MnPt3 (Cu3Au type): finding the pressure for a given lattice parameter a

Find the pressure that brings the lattice parameter a of MnPt3 (Cu3Au type) to 3.8819 Å within 0.0020 Å. Calculations use r2SCAN in VASP 6.6.1. Calculations can only be run at the following settings: 0, 1.5, 3 and 6 GPa.

At 0 GPa the result is 3.9121 Å. The current result is too high. Given that pressure usually shortens the lattice parameters, 1.5 GPa is the sensible next choice, and it yields 3.9038 Å. A straight line through the two latest results meets the target near 5.5 GPa, so the next run is at 6 GPa: 3.8808 Å. That is close enough to the target, so we stop here.

The table below lists every run described above, in the order in which it was carried out.

| pressure (GPa) | a (Å) |
|---|---|
| 0 | 3.9121 |
| 1.5 | 3.9038 |
| 6 | 3.8808 |